# Search over strain along [1-100] under uniaxial stress for a target density of B (R-3m)

Target: a density of 2.48 g/cm³ for B (R-3m), within 0.01 g/cm³. Parameter: strain along [1-100] under uniaxial stress. Method: PBEsol in VASP 6.6.1. Only the settings -3, -1.5, 0, +1.5 and +3 % can be run.

Run 1 at 0 % gives 2.51 g/cm³. So far the value is too high. It is known that stretching a crystal usually lowers its density. The next setting is therefore +3 %, which gives 2.45 g/cm³. A linear estimate from the last two points puts the target near +1.5 %. The run at +1.5 %, the closest available setting, gives 2.48 g/cm³. The target is reached at +1.5 % (2.48 g/cm³), after three runs.